Which of the crystals that contain carbon has the wanted transverse speed of sound

This entry records a search among 11 crystals that contain carbon for a transverse speed of sound of 2.78 km/s, within 0.08 km/s. I run PBEsol in VASP 6.6.1 for one candidate at a time.

For reference, here is the volume per atom of every candidate from earlier calculations.

| candidate | structure | volume per atom (Å³) |
|---|---|---|
| ZnCS3 | R-3c | 16.71 |
| Nb6C5N | P-31m | 10.87 |
| Na2Zn2SeC | P4mm | 17.49 |
| Si2PbC3 | P6_3mc | 12.68 |
| ZrNbC2 | P-3m1 | 12.46 |
| K2SrC2O6 | R-3m | 14.83 |
| Hf2TaC3 | I4/mmm | 11.74 |
| HfSi3C4 | Amm2 | 11.67 |
| NbC | rock salt | 11.00 |
| Si3SnC2 | P321 | 14.48 |
| AlWC2 | P-6m2 | 11.47 |

Among crystals that contain carbon, a larger volume per atom has mostly gone with a lower transverse speed of sound in earlier results, so I let that guide which candidate to try.

1. The first candidate is ZrNbC2, and its transverse speed of sound comes out as 4.48 km/s.
2. That is too high, so I take a crystal with a larger volume per atom: Na2Zn2SeC, with 17.49 Å³. It gives 2.23 km/s.
3. The last two results define a straight line that reaches the target at a volume per atom of about 16.26 Å³. Of the candidates not yet calculated, ZnCS3 (16.71 Å³) is closest, and its result is 2.81 km/s.

The result is close enough to 2.78 km/s, which makes this the crystal I was after.